Selecting from point defects in crystals that contain selenium by maximum gap near the Fermi level

Calculations with LDA in the unnamed plane-wave code were made, one candidate at a time, to find which of 10 point defects in crystals that contain selenium reached a maximum gap near the Fermi level of 1.66 eV, within 0.05 eV. Earlier calculations had provided the distance to the site's neighbours for every candidate. These values are given in the following table.

```json
[
  {"candidate": "ZnCdSe2", "crystal structure": "P3m1", "defect": "As-doped, cell of 36 atoms", "mean distance to neighbours (Å)": 2.415},
  {"candidate": "Al2GaInTeSe3", "crystal structure": "–", "defect": "Pb-doped, sheet, cell of 32 atoms", "mean distance to neighbours (Å)": 2.782},
  {"candidate": "W2Se3S", "crystal structure": "P3m1", "defect": "Cl-doped, cell of 24 atoms", "mean distance to neighbours (Å)": 2.470},
  {"candidate": "Mo3Se2S4", "crystal structure": "–", "defect": "As-doped, sheet, cell of 27 atoms", "mean distance to neighbours (Å)": 2.556},
  {"candidate": "AlGaCu2Se4", "crystal structure": "I-4", "defect": "As-doped, cell of 32 atoms", "mean distance to neighbours (Å)": 2.341},
  {"candidate": "Li3PSeS3", "crystal structure": "Cm", "defect": "Br-doped, cell of 64 atoms", "mean distance to neighbours (Å)": 2.522},
  {"candidate": "In4SeS5", "crystal structure": "C2", "defect": "Ge-doped, cell of 40 atoms", "mean distance to neighbours (Å)": 2.544},
  {"candidate": "MoSe2", "crystal structure": "P6_3/mmc", "defect": "Te-doped, cell of 24 atoms", "mean distance to neighbours (Å)": 2.675},
  {"candidate": "Mg2SeS", "crystal structure": "C2/m", "defect": "Br-doped, −2.4% biaxial strain in the (11-20) plane, cell of 36 atoms", "mean distance to neighbours (Å)": 2.769},
  {"candidate": "BiSbTeSe2", "crystal structure": "–", "defect": "Pb-doped, sheet, cell of 35 atoms", "mean distance to neighbours (Å)": 3.060}
]
```

Previous results for point defects in crystals that contain selenium indicated that the distance to the site's neighbours and the maximum gap near the Fermi level mostly rose together, with a larger distance to the site's neighbours usually meaning a larger maximum gap near the Fermi level. This informed the selection.

For the first candidate, As-doped ZnCdSe2, the calculation gave a maximum gap near the Fermi level of 0.63 eV.

This was too low, so a crystal with a larger distance to the site's neighbours was tried next: Br-doped Mg2SeS, with a distance to the site's neighbours of 2.769 Å. It gave 1.73 eV.

The value exceeded the target, and Te-doped MoSe2, whose distance to the site's neighbours of 2.675 Å was smaller, was calculated next. It gave 0.70 eV.

No candidate was found to meet the requirement. From the computed values and the search rule, the distance to the site's neighbours of the wanted crystal was expected to lie between 2.675 Å and 2.769 Å. None of the candidates not yet calculated fell there. The best result remained 1.73 eV, obtained for Br-doped Mg2SeS, after three runs in total.